### Matching a wanted density within crystals that contain oxygen

Which of 11 crystals that contain oxygen has a density of 10.0 g/cm³, within 0.1 g/cm³? The density is calculated for one candidate at a time with BLYP+D3(BJ) in VASP.

The following table gives the mean atomic mass of every candidate, which is known in advance.

| candidate | structure | mean atomic mass (u) |
|---|---|---|
| HfO2 | P2_1/c | 70 |
| BaTiO3 | R3m | 47 |
| TiO2 | P4_2/mnm | 27 |
| BaTiO3 | Cm | 47 |
| KTaO3 | cubic perovskite | 54 |
| CaO | rock salt | 28 |
| MgZn2O3 | P-3m1 | 34 |
| CuO | Cccm | 40 |
| SiO2 | P4_12_12 | 20 |
| Al2O3 | P-6m2 | 20 |
| NiO | rock salt | 37 |

Earlier results for crystals that contain oxygen show that those with a higher mean atomic mass mostly have a higher density. The next candidate is chosen with this in mind. The first crystal to be calculated is BaTiO3 (R3m), and the result is 5.9 g/cm³. To bring the value up, the next candidate should have a higher mean atomic mass. The choice is HfO2, at 70 u, which gives 10.0 g/cm³. This crystal is the one that was looked for, so the search ends here.